# Which biaxial strain in the (001) plane brings SiSn (Cm) to the wanted volume per atom?

At which biaxial strain in the (001) plane does the volume per atom of SiSn (Cm) come to 28.8 Å³, within 0.1 Å³? We run PBE calculations in CP2K 2026.2 to find out. At present the workflow accepts just the settings -1, 0, +1 and +2 %.

We start at -1 % and get 27.7 Å³.
The last run leaves the value too low. It is known that stretching a crystal usually gives it more volume. Accordingly, the next run takes +1 %, giving 28.4 Å³.
Drawing a straight line through the last two results, we expect the target at about +2.1 %. The closest setting we can use is +2 %, which gives 28.8 Å³.
This lies within the tolerance, and the search closes after three runs.